### Adjustment of strain along the line at right angles to a shortest lattice vector under uniaxial stress to reach a specified ionisation energy for GeS (single layer)

This search addresses the strain along the line at right angles to a shortest lattice vector under uniaxial stress at which GeS (single layer) attains an ionisation energy of 4.529 eV (tolerance 0.004 eV), using ABINIT 10.8.3 at the PBE level. Structural relaxation was performed separately, using PBEsol, before the properties were computed. Only the settings -1.2, 0, +1.2 and +2.4 % were accessible to the calculations.

A value of 4.558 eV results from the initial calculation at 0 %.

Being too high, this value is followed by a second run at +2.4 %, which is needed to determine the direction of change and gives 4.617 eV.

From a straight line through the two most recent results, the target is expected at about −1.2 %. At −1.2 %, the nearest available setting, 4.530 eV is obtained.

This result is within the tolerance, so the search was concluded.

All runs described above are listed in the table below in the order in which they were performed.

```
strain (%)  ionisation energy (eV)
0                            4.558
2.4                          4.617
−1.2                         4.530
```